At what share of C replaced by Ge does the volume per atom of SnC (zinc blende) come to 28.521 Å³, within 0.600 Å³? Calculations with PBEsol in GPAW answer this. The computed data cover only the settings 0, 25, 50, 75 and 100 %.

The search starts at 0 %, with 15.884 Å³. With the first run at the end of the range already too low, the remaining candidates lie on one side. Of these, 25 % comes next and gives 18.637 Å³. The last step went the right way but not far enough, so 50 % is next, giving 21.578 Å³. Going further in the same direction, the run at 75 % gives 24.885 Å³. Continuing in the same direction to 100 % gives 28.500 Å³. As this lies within the tolerance, no further runs are needed. The search took five runs.